### BaSe (rock salt): finding the strain along [110] under uniaxial stress that gives the wanted mean nearest-neighbour distance

I want to know at which strain along [110] under uniaxial stress the mean nearest-neighbour distance of BaSe (rock salt) reaches 3.319 Å, within 0.001 Å. I answer this with PET-MAD-S 1.6 calculations in UPET. The available runs cover -1.5, -1, -0.5 and 0 % and nothing in between.

My first calculation is at -1.5 %. It gives 3.306 Å.

At this point the value was too low, and it is known that stretching a crystal usually moves its atoms apart. Following that, I tried -0.5 %, which gave 3.314 Å.

Drawing a straight line through the last two results puts the target at about +0.12 %. At 0 %, the nearest setting I can use, the result is 3.318 Å.

This result meets the target within the tolerance, and three runs were enough.